Calculations with PBE in FLEUR are performed on one candidate at a time to find which of 8 crystals that contain potassium has a band gap of 7.697 eV, within 0.200 eV. Prior to these calculations, the structures were relaxed with r2SCAN.

The following table gives the mean atomic mass of every candidate, which is known in advance.

\begin{tabular}{lrr}
\hline
candidate & structure & mean atomic mass (u) \\
\hline
KSrCl3 & P4/mbm & 46.6 \\
KSn2BiO6 & Fm-3m & 58.1 \\
K2Te & antifluorite & 68.6 \\
RbKSr2Cl6 & Cmmm & 51.3 \\
K3AuO & Pm-3m & 66.1 \\
Rb2KBi & F-43m & 104.8 \\
KBr & rock salt & 59.5 \\
K2SiF6 & Fm-3m & 24.5 \\
\hline
\end{tabular}

Earlier results for crystals that contain potassium show that those with a higher mean atomic mass mostly have a smaller band gap. This trend was used to guide the choice of candidates.

A value of 0.209 eV is found for the first candidate, Rb2KBi. To raise the result, a crystal with a lower mean atomic mass is selected: KSrCl3 (46.6 u). Its calculation yields 4.776 eV. The result lies below the target. Accordingly, K2SiF6, whose mean atomic mass of 24.5 u is lower, is calculated next and gives 7.664 eV. This crystal is therefore the one that was sought, and the search was concluded after three runs.